**Control of the biaxial strain in the (0001) plane to set the maximum zone-centre phonon frequency without LO shift of LiAsO3 (R-3)**

The target is a maximum zone-centre phonon frequency without LO shift of 705.96 cm⁻¹ ± 2.00 cm⁻¹ for LiAsO3 (R-3). The biaxial strain in the (0001) plane is varied and each setting is evaluated with PBEsol in VASP. Calculations are available only at the following settings: -1.6, -0.8, 0, +0.8 and +1.6 %.

An initial run at 0 % gives 713.69 cm⁻¹. The result is above the target. A single run does not indicate the direction, so -1.6 % is tested next, giving 729.40 cm⁻¹. Taking the last two results as linear gives about +0.79 % for the target. The nearest available setting is +0.8 %, with 706.26 cm⁻¹. The setting +0.8 % yields 706.26 cm⁻¹, which satisfies the target of 705.96 cm⁻¹. Three runs were needed.